### The pressure at which Al3BN4 (Pm) reaches the wanted minimum direct gap

The minimum direct gap of Al3BN4 (Pm) should come to 4.76 eV, within 0.01 eV. I searched for the pressure that does this, using BLYP in SIESTA 5.4.2. All crystal structures come from an earlier relaxation with PBE. Keep in mind that the settings are limited to 0, 2, 4, 6 and 8 GPa.

The starting point was 0 GPa, which gave 4.51 eV. Since the first setting sits at the edge of the range and fell short, only one direction is open. I ran 2 GPa next. The result is 4.58 eV. Drawing a straight line through the last two points gives about 7.1 GPa. The closest I could run was 8 GPa, which gave 4.78 eV. The runs at 2 GPa and 8 GPa bracket the target. Next was 6 GPa, in between. That gave 4.72 eV. I could not reach 4.76 eV. The neighbouring settings 6 GPa and 8 GPa bracket it, but both results are outside the tolerance. 8 GPa is closest, with 4.78 eV. A straight line between them crosses the target near 7.3 GPa.